## Finding the biaxial strain in the (0001) plane that gives Na3P (P6_3/mmc) a chosen strain normal to the plane

Here the biaxial strain in the (0001) plane serves as the setting to be tuned. The goal is a strain normal to the plane of -0.179 % for Na3P (P6_3/mmc), within 0.050 %, as calculated with PBEsol in SIESTA. The calculations are available only at the following settings: -2, -1, +1 and +2 %.

Starting at +2 %, the calculation returns -0.400 %.

The value obtained so far was too low. It is known that a crystal that is stretched in a plane usually gets thinner across it. The next run therefore used -1 %, on the side this points to. It gave 0.247 %.

The last two runs suggest, by a linear estimate, a setting of about +1.0 %. The closest available one is +1 %. It gives -0.207 %.

The target was -0.179 %, and this result lies within the tolerance. The search therefore ends.

All runs are collected in the following table. They appear in the order in which they were carried out.

```
strain (%)  normal strain (%)
2                      -0.400
-1                      0.247
1                      -0.207
```